For Nb3W3C5 (Cm), the density should reach 12.91 g/cm³, within 0.20 g/cm³. The share of Nb replaced by Ta needed is found with PET-MAD-S 1.6 in UPET 0.3.1. The choice is limited to 0, 33.3, 66.7 and 100 %, since runs are possible only there.

The search starts at 0 %, which gives 11.75 g/cm³. Too low at the end of the range: the first run leaves only one side to search. Running 33.3 % next gives 12.97 g/cm³. This meets the target of 12.91 g/cm³ within the tolerance after two runs. Interpolation between the runs puts exactly 12.91 g/cm³ at about 31.7 %.